Calculations with PBE in ABINIT are used to find the biaxial strain in the (0001) plane that brings the mean nearest-neighbour distance of SrCeO3 (P3m1) to 2.325 Å within 0.001 Å. Only the following settings can be evaluated: 0, +0.8, +1.6 and +2.4 %.

The first run, at 0 %, gives 2.321 Å. With the result too low, the next setting is chosen on the side indicated by physics: stretching a crystal usually moves its atoms apart. The run at +1.6 % returns 2.329 Å.

A straight line through the last two runs reaches the target at about +0.80 %. The nearest available setting is +0.8 %, which gives 2.325 Å. The result is close enough to the target, and the search stops after three runs.